Calculations (PBEsol, VASP 6.6.1) are used to find at which biaxial strain in the (0001) plane the density of Sr2TaBiO6 (R-3) equals 7.194 g/cm³, to within 0.010 g/cm³. Calculations can be carried out at 0, +1, +2 and +3 % and at no other settings.

A first run at 0 % gives 7.463 g/cm³.

Because stretching a crystal usually lowers its density, and the value obtained so far is too high, the search was moved to +1 %. This run gave 7.378 g/cm³.

The linear estimate is about +3.2 %. Nearest setting: +3 %. Result: 7.196 g/cm³.

This falls within the tolerance, so no further settings were tried.